### Search for a target effective electron mass in a set of crystals of space group Imma

This brief records a search among 9 crystals of space group Imma for an effective electron mass of 0.820 mₑ (tolerance 0.020 mₑ). Each candidate is calculated in turn with CP2K 2026.2 at the PBEsol level. The geometries were not optimised in these runs but taken from relaxations performed with r2SCAN. The band gap of each candidate is known from earlier calculations and is listed below.

| candidate | band gap (eV) |
|---|---|
| LiWSbO6 | 2.771 |
| BaZrTi2O7 | 2.378 |
| BaHfTi2O7 | 2.547 |
| BaTi2SnO7 | 1.127 |
| BaHfSn2O7 | 2.322 |
| Si2SnN4 | 1.782 |
| YAlO3 | 4.321 |
| ScAlO3 | 3.449 |
| LiWBiO6 | 1.443 |

Previous calculations on crystals of space group Imma show that a larger effective electron mass is mostly found together with a larger band gap. The next candidate is chosen with this in mind.

The search starts with Si2SnN4, and the result is 0.366 mₑ. The value lies below the target. Moving to a larger band gap, the next choice is LiWSbO6 (band gap: 2.771 eV), with the result 0.955 mₑ. On a linear estimate from the last two results, a band gap of roughly 2.544 eV is required. The nearest remaining candidate is BaHfTi2O7, at 2.547 eV, which yields 0.809 mₑ. With this result inside the tolerance, the crystal is identified and the search stops.